This search concerns SnS2 (CdI2 type): which number of layers brings its ionisation energy to 6.67 eV, within 0.01 eV? Each run is a calculation with PBE+D3(BJ) in VASP. The runs are restricted to the settings 1, 2, 3 and 4 layers. Intermediate values cannot be computed.

A first run is made at 1 layer. It gives 6.74 eV.

The first value, obtained at the extreme setting, exceeds the target. Only one side is left open, and the next run, with 3 layers, gives 6.67 eV. The result lies within the tolerance of the target value, so the search is complete after two runs.